The aim here is to find the biaxial strain in the (100) plane for which ScAlO3 (Cm) has an in-plane stress of 1.2 GPa, to within 0.3 GPa. Calculations were carried out with LAMMPS at the rigid-ion Morse level. Runs are available at -1.5, -0.75, +0.75 and +1.5 % and at no other settings.

A calculation at -1.5 % gives a value of -3.0 GPa.

Given that more stretching needs more tensile stress, and that the value found so far is too low, the search continues at +0.75 %. The result there is 1.3 GPa.

The target of 1.2 GPa is met at +0.75 %, where the value is 1.3 GPa. This required two runs in total.

An interpolation of the results places the exact target of 1.2 GPa at about +0.698 %.